# Search for a target estimated Vickers hardness among crystals that contain carbon

Using PET-MAD-S 1.6 in UPET, the estimated Vickers hardness is calculated for candidates from a set of 15 crystals that contain carbon, one after another, until one reaches 26 GPa within 1 GPa. From earlier calculations, the formation energy is known for every candidate. The values are shown below.

```
candidate	formation energy (eV/atom)
Si8GeSn6C (Cm)	0.3056
Si5SnC6 (Pm)	-0.0813
Ge9C (R3m)	0.2707
Si3GeC2 (Cm)	0.1266
Si4GeC (Imm2)	0.2455
GeSn4C3 (P-43m)	0.7680
SiC (zinc blende)	-0.3443
Si3Ge3Sn2C2 (R3m)	0.4633
Si22SnC (Amm2)	0.0836
SiSnC2 (P3m1)	0.3708
SiSn3C4 (P-43m)	0.5365
Si9C (R3m)	0.1878
Si4Ge5Sn2C (Cm)	0.2414
SiC (wurtzite)	-0.3315
Si4SnC5 (Cm)	-0.0625
```

For crystals that contain carbon, earlier results show a general trend: where the formation energy is higher, the estimated Vickers hardness is mostly lower. This trend guides the choice.

For the first candidate, Si4GeC, the calculated estimated Vickers hardness is 10 GPa. Since the result is below the target, a crystal with a lower formation energy is chosen next. This is SiC (zinc blende), whose formation energy is -0.3443 eV/atom, and its result is 26 GPa. This is close enough to the target of 26 GPa, and the search among the crystals ends here.